The task is to find the biaxial strain in its plane that brings the mean nearest-neighbour distance of Sb2Te2Se (single layer) to 2.949 Å. A deviation of up to 0.001 Å is accepted. We use PBEsol in VASP 6.6.1. The available settings are 0, +0.75, +1.5 and +2.25 %. No others can be used.

The first run, at +2.25 %, gives 2.956 Å. The value so far is too high. It is known that stretching a crystal usually moves its atoms apart. The next run therefore used +1.5 % and gave 2.949 Å. This is close enough to the target of 2.949 Å. The search stops here.